Target: bulk modulus of 70 GPa, within 5 GPa, among 10 crystals that contain gallium. Method WC, program SIESTA, one candidate per run. From earlier calculations, the volume per atom is available for every candidate. These values are tabulated below.

\begin{tabular}{lr}
\hline
candidate & volume per atom (Å³) \\
\hline
Y2GaN3 (I4/mmm) & 13.236 \\
AlGaBi2 (P3m1) & 32.473 \\
SrGaCuP2 (I-4m2) & 18.844 \\
AlGa2 (fluorite) & 19.613 \\
Ga4As3P (P-43m) & 22.554 \\
TiGa (P4/mmm) & 15.289 \\
GaIn3Sb4 (P-43m) & 33.652 \\
GaInBiAs (Pmm2) & 30.451 \\
GaN (rock salt) & 9.630 \\
GaInSb2 (P3m1) & 32.143 \\
\hline
\end{tabular}

Among crystals that contain gallium, earlier results indicate that a larger volume per atom mostly goes with a lower bulk modulus. The choice of candidates was guided by this.

First run, GaIn3Sb4: bulk modulus 45 GPa. Since the result is too low, GaInSb2 follows, its volume per atom being smaller at 32.143 Å³. It gives 46 GPa. To raise the value, GaInBiAs is calculated (volume per atom 30.451 Å³, smaller): 47 GPa. This is too low, so a crystal with a smaller volume per atom is taken next: Ga4As3P, with 22.554 Å³. It gives 71 GPa. This crystal is the one sought, and the search ends here.